For Pb2TeSe (P4mm), I searched for the strain along [001] under uniaxial stress that gives a density of 7.916 g/cm³, within 0.006 g/cm³. The runs used r2SCAN in VASP 6.6.1. The settings available to me are -1, -0.5, 0, +0.5 and +1 %, and nothing in between.

Starting at 0 %, I got 7.882 g/cm³. The current value is too low. The relevant fact here is that stretching a crystal usually lowers its density. Following it, the next setting is -1 %. That run gives 7.946 g/cm³. From the last two runs, a linear estimate gives about -0.53 %. The closest available choice is -0.5 %. The result there is 7.913 g/cm³. This is close enough to 7.916 g/cm³. The search ends after three runs.